Task: among 16 crystals of three elements, find one with a maximum zone-centre phonon frequency without LO shift of 546 cm⁻¹, within 30 cm⁻¹. I compute one candidate at a time, using r2SCAN+rVV10 in the unnamed plane-wave code.

From previous calculations, the candidates have the following mean nearest-neighbour distances:

| candidate | structure | mean nearest-neighbour distance (Å) |
|---|---|---|
| GaInSe2 | P6_3mc | 2.55 |
| MgTiO3 | R3c | 1.89 |
| AlGeTe3 | P-31m | 2.59 |
| Ti2CdPb | Pmmm | 2.94 |
| ZrPdS4 | P2/m | 2.45 |
| InCuO2 | P6_3/mmc | 1.91 |
| NbAlO4 | Pbcn | 1.88 |
| TaCo2Ru | P4/mmm | 2.61 |
| GeSb4Te7 | P-3m1 | 3.01 |
| MoTeSe | P-6m2 | 2.63 |
| MgZnO2 | P3m1 | 1.97 |
| Ba2Bi2Te5 | P-3m1 | 3.24 |
| Ca4Sb2O | I4/mmm | 2.67 |
| CoPbH3 | Cmcm | 1.48 |
| CdPbI4 | P3m1 | 3.12 |
| CaZnO2 | P3m1 | 2.02 |

I rely on a trend seen in earlier results for crystals of three elements: a larger mean nearest-neighbour distance usually means a lower maximum zone-centre phonon frequency without LO shift.

Starting with GeSb4Te7: 175 cm⁻¹. Too low a result was obtained, and the next candidate, Ca4Sb2O, was picked for its smaller mean nearest-neighbour distance of 2.67 Å. Its result is 353 cm⁻¹. A linear estimate gives a mean nearest-neighbour distance of about 2.30 Å. Among the remaining candidates, ZrPdS4 is closest with 2.45 Å. It gives 338 cm⁻¹. The rule of thumb fails for ZrPdS4: its result moved away from the target. The mean nearest-neighbour distance alone is not enough. I continue. Since the value is too low, we move to CaZnO2, which has a smaller mean nearest-neighbour distance (2.02 Å). The result is 533 cm⁻¹. So this is the one, and I stop here.